For RuSi (P2_13), the aim is to locate the share of Ru replaced by Ir at which the lattice parameter a equals 4.7117 Å within 0.0008 Å. The runs below were done with r2SCAN in the unnamed code. Calculations for this entry are available only at 0, 6.25, 12.5 and 25 %.

Starting at 25 %, the calculation gives 4.7232 Å. Too high at the extreme setting, so the next run moves inward. At 6.25 % the result is 4.7100 Å. The target lies between the results at 6.25 % and 25 %, so the next run is at 12.5 %, between the two, and gives 4.7139 Å. No available setting reaches the target of 4.7117 Å within the tolerance. It falls between the results of the neighbours 6.25 % and 12.5 %, of which 6.25 %, with 4.7100 Å, is the closer. Joining the two results with a straight line puts the target at approximately 9.0 %.

All runs from the steps above are collected in the table below, kept in the order in which they were done.

| share replaced (%) | a (Å) |
|---|---|
| 25 | 4.7232 |
| 6.25 | 4.7100 |
| 12.5 | 4.7139 |